The task is to find, among 15 crystals that contain selenium, a crystal with a maximum atomic spin moment of 3.057 μB, within 0.200 μB. Each candidate is calculated in turn with LDA in CP2K. Before these calculations, all structures had been relaxed with PBEsol. Earlier calculations give the density of states near the Fermi level of each candidate, listed below.

```
candidate   structure  DOS within 0.2 eV of the Fermi level (states/eV per atom)
FeCuSe2          R-3m                                                      0.654
V3P2Se3         P-62m                                                      0.853
MnFeSeS           R3m                                                      0.490
MnHgTeSe         P3m1                                                      0.111
Cr2TeSe          Amm2                                                      0.680
Cr2Se3            R-3                                                      0.166
VGaSe4           Cmmm                                                      0.573
La2CoP2Se       P-6m2                                                      1.015
La2FeP2Se       P-6m2                                                      0.635
Co3Si2SeS         R3m                                                      0.661
V3Sb2Se3        P-62m                                                      0.798
MnZnSe2         P-3m1                                                      0.244
V2SeO2         I4_1md                                                      0.885
MnGaCu2Se4        I-4                                                      0.313
Co3Sn2SeS         R3m                                                      0.622
```

Earlier results give us a hint for crystals that contain selenium. Those whose density of states near the Fermi level is higher mostly have a maximum atomic spin moment that is smaller, so we pick candidates with that in mind. The search begins with V2SeO2, which gives 1.220 μB. That is too low, so the next candidate should have a lower density of states near the Fermi level: Co3Sn2SeS, with 0.622 states/eV per atom. It gives 0.210 μB. Against expectation, Co3Sn2SeS ends up further from the target. The density of states near the Fermi level is only part of the picture, and the search continues. Since the result is below the target, we pick a crystal with a lower density of states near the Fermi level, namely Cr2Se3 (0.166 states/eV per atom). It gives 2.956 μB. With this result within the tolerance, we have found our crystal after three runs in total.